At which strain along [001] under uniaxial stress does the mean nearest-neighbour distance of CdO (rock salt) reach 2.3205 Å, within 0.0050 Å? I answer this with r2SCAN calculations in GPAW. The available settings are -4.5, -3, -1.5 and 0 %, and I have no runs between them.

The first run, at 0 %, gives 2.3531 Å. The value so far is too high. Since stretching a crystal usually moves its atoms apart, I moved to −3 %, which gave 2.2825 Å.

Drawing a straight line through the last two results, I expect the target at about −1.4 %. At −1.5 %, the nearest setting, I get 2.3178 Å. This falls within the tolerance, so I ended the search.